**Choosing one of the crystals that contain cadmium by its maximum atomic spin moment**

Among 9 crystals that contain cadmium, I searched for the one whose maximum atomic spin moment is 3.99 μB, with a tolerance of 0.03 μB. I calculated the maximum atomic spin moment for each candidate in turn using HSE06 in the unnamed plane-wave code. The table below lists the volume per atom of each candidate, taken from earlier calculations.

```
candidate,structure,volume per atom (Å³)
MnCd4Te4Se,R3m,33.512
La2MnCdO6,R-3,12.860
MnCd3Te4,P-43m,34.627
Mn3CdTe4,P-43m,33.500
Mn2CdReGe2,Cccm,18.532
Mn3Cd2Re3Ge4,Cmmm,17.963
MnCd2Re5Ge4,Cmmm,17.902
MnCdTe2,P-4m2,34.017
MnAlCdAgO4,I-4,13.675
```

For crystals that contain cadmium, earlier results suggest that the maximum atomic spin moment is mostly larger when the volume per atom is larger. I used this rule to pick candidates. My first calculation was for MnCdTe2, with a result of 4.67 μB. The value was too high. I therefore picked Mn3Cd2Re3Ge4, with a smaller volume per atom of 17.963 Å³, and got 3.97 μB. I took this crystal as the answer, having made two runs.